Among 11 crystals that contain oxygen, we look for one with an elastic constant C44 of 83.2 GPa, within 3.0 GPa. The elastic constant C44 is calculated for one candidate at a time with SevenNet-0 in SevenNet.

For each of the candidates, the volume per atom is known from previous calculations:

| candidate | volume per atom (Å³) |
|---|---|
| Mg4SiGeO8 (P3m1) | 11.085 |
| Na6IBrO2 (P4/mmm) | 20.327 |
| HfSiO4 (I4_1/amd) | 10.983 |
| ZrSnPb2O6 (P4/mmm) | 14.477 |
| LaLuGa2O6 (P4/mmm) | 11.490 |
| TaInO2 (P-6m2) | 15.120 |
| ScAlAg2O4 (P-3m1) | 12.806 |
| MgCdSn2O6 (R3) | 12.523 |
| Li2NbOsO6 (R3) | 10.718 |
| SrY2B2O7 (R32) | 18.738 |
| Ca2VFeO6 (P4/mmm) | 11.467 |

The choice of candidates is guided by what earlier results show for crystals that contain oxygen: a larger volume per atom usually comes with a lower elastic constant C44.

First in line is Mg4SiGeO8, with a result of 62.0 GPa.

This is too low, so the next candidate should have a smaller volume per atom: Li2NbOsO6, with 10.718 Å³. It gives 82.8 GPa.

This is close enough to the target of 83.2 GPa, so this crystal is the one the search was looking for, found after two runs.